Our question concerns MgO (rock salt): what strain along [110] under uniaxial stress brings its volume per atom to 9.20 Å³, give or take 0.01 Å³? To find out, we run PBEsol calculations in Quantum ESPRESSO. Keep in mind that runs are available only at -2.25, -1.5, -0.75 and 0 %, so the answer has to be one of these values.

The first calculation, at 0 %, yields 9.33 Å³. Since the value is too high and stretching a crystal usually gives it more volume, there is no need to test settings on the other side. The next run, at -0.75 %, produces 9.29 Å³.

Fitting a straight line through the last two runs, we expect the target at about -2.44 %, so the next run is at -2.25 %, the nearest possible setting. It gives 9.20 Å³. This meets the target of 9.20 Å³ within the tolerance, and the search is complete.